**Identification of a crystal with the required density of states near the Fermi level among crystals with the rutile structure**

The density of states near the Fermi level is calculated with PBEsol in FLEUR for one candidate at a time, until one of 11 crystals with the rutile structure gives 0.579 states/eV per atom within 0.020 states/eV per atom. Prior to these calculations, the structures had been relaxed with PBE.

The following table gives the mean atomic mass of each candidate, known in advance.

```
candidate  mean atomic mass (u)
Zr2N                       65.5
MgO2                       18.8
NbO2                       41.6
IrO2                       74.7
Ag2B                       75.5
Ti2N                       36.6
MoO2                       42.6
V2N                        38.6
Hg2B                      137.3
RuO2                       44.4
VO2                        27.6
```

The choice is guided by a trend seen in earlier results for crystals with the rutile structure: as the mean atomic mass rises, the density of states near the Fermi level mostly falls. The first candidate is V2N, with a density of states near the Fermi level of 0.899 states/eV per atom. Too high. A higher mean atomic mass is chosen next, that of Zr2N (65.5 u), which yields 0.501 states/eV per atom. Too low. A lower mean atomic mass is chosen next, that of RuO2 (44.4 u), which yields 0.584 states/eV per atom. This crystal is therefore the one that was sought, and the search ends.